We want to find the pressure at which Ti2GePbO6 (P4/mmm) has a lattice parameter c of 7.62 Å, allowing a tolerance of 0.01 Å. The calculations use PET-OMAD-S in UPET. The available settings for this search are 0, 5, 10 and 20 GPa, so the answer has to be taken from these alone.

A first calculation at 0 GPa gives a value of 7.75 Å. Because pressure usually shortens the lattice parameters, a result that is too high tells us which side of the range to try next. We therefore choose 10 GPa and obtain 7.62 Å. Since this matches the target of 7.62 Å within the tolerance, no further runs are needed.